## Selection of crystals of space group P3m1 that contain nitrogen by mean nearest-neighbour distance

Which of 13 crystals of space group P3m1 that contain nitrogen has a mean nearest-neighbour distance of 1.92 Å, within 0.01 Å? The mean nearest-neighbour distance is calculated for one candidate at a time with PW91 in SIESTA. Each candidate's mean atomic mass, known in advance, is given below.

```
candidate   mean atomic mass (u)
ScAlN2                      25.0
Sc2Al3GaN6                  27.1
ScInN2                      46.9
Ga2InN3                     49.4
AlIn2BN4                    40.4
HfRuN                       97.9
AlGa2N3                     34.7
Al2GaN3                     27.6
GaAl3N4                     25.8
HfMoCN                      75.1
InB2N3                      29.7
GaInN2                      53.1
ScGaN2                      35.7
```

In earlier results for crystals of space group P3m1 that contain nitrogen, those with a higher mean atomic mass mostly showed a larger mean nearest-neighbour distance. Candidates are chosen with this in mind. For HfMoCN, the first candidate, the mean nearest-neighbour distance comes out as 2.21 Å. Too high, so the search turns to a lower mean atomic mass, choosing ScGaN2 (35.7 u), which gives 2.02 Å. The value is too high. GaAl3N4 is calculated next, because its mean atomic mass of 25.8 u is lower. The result is 1.92 Å. This meets the target of 1.92 Å within the tolerance, so the crystal is the one looked for.